The biaxial strain in the (0001) plane that gives Ti2AlNi2Sb (R3m) a chosen volume per atom

At which biaxial strain in the (0001) plane does the volume per atom of Ti2AlNi2Sb (R3m) come to 16.92 Å³, within 0.04 Å³? Calculations with PET-OMat-S in UPET 0.3.1 answer this. Runs are possible at -1.6, -0.8, 0, +0.8 and +1.6 % only.

The search begins at 0 %, which yields 16.54 Å³. The current value is too low. It is known that stretching a crystal usually gives it more volume. This points the search to +1.6 %, and the run there gives 16.91 Å³. This result is close enough to 16.92 Å³, and the search ends after two runs.